The question is which of 14 point defects in crystals that contain indium has a maximum gap near the Fermi level of 2.08 eV, within 0.10 eV. It is answered by calculating the maximum gap near the Fermi level of the candidates one by one, with HISS in the unnamed plane-wave code. The distance to the site's neighbours of each candidate is known from earlier calculations and is listed in the following table.

```
candidate,crystal structure,defect,mean distance to neighbours (Å)
Mg2InPN4,Pmn2_1,"Ge-doped, cell of 64 atoms",1.8675
In4CdP4S,R3m,"Al-doped, cell of 40 atoms",2.4031
InAgSe2,I-42d,"S-doped, cell of 40 atoms",2.5250
In2CdO4,spinel,25% Ga,2.0271
In2O3,R-3c,25% Li,2.2318
Na3InP2O8,C2/m,"Se-doped, cell of 42 atoms",2.1608
InGaZnO4,R3m,"Co-doped, cell of 28 atoms",1.9728
In2S3,R-3c,"Ge-doped, cell of 30 atoms",2.7731
InCuSe2,I-42d,25% Sb,2.7505
In7As4P3,R3,"Si-doped, cell of 28 atoms",2.5553
CuInS2,I-42d,25% Ga,2.2952
InAs,zinc blende,12.5% Nb,2.5899
GaIn3Sb4,I-42m,"B-doped, cell of 32 atoms",2.3473
In2Si2O7,C2/m,"As-doped, cell of 44 atoms",2.2002
```

Among point defects in crystals that contain indium, a larger distance to the site's neighbours has mostly been found together with a smaller maximum gap near the Fermi level in earlier results. The search is guided by this rule.

A value of 1.86 eV is obtained for Al-doped In4CdP4S, the first candidate.

The result lies below the target. For this reason CuInS2 with 25% Ga is taken next, as its distance to the site's neighbours is smaller (2.2952 Å). A value of 2.13 eV is obtained.

The crystal that was sought has thus been found.